The question is at what biaxial strain in the (001) plane the volume per atom of Si2GeO6 (C2) reaches 13.4 Å³, to within 0.1 Å³. It is answered by calculations with rigid-ion Morse in LAMMPS. Runs can only be done at -1.5, 0, +1.5 and +3 %. Nothing in between is available.

At +1.5 % the calculation returns 14.1 Å³.

-1.5 % was chosen next because stretching a crystal usually gives it more volume and the last value was too high. It comes out at 13.4 Å³. Inside the tolerance, so no further runs are needed. Two runs in all.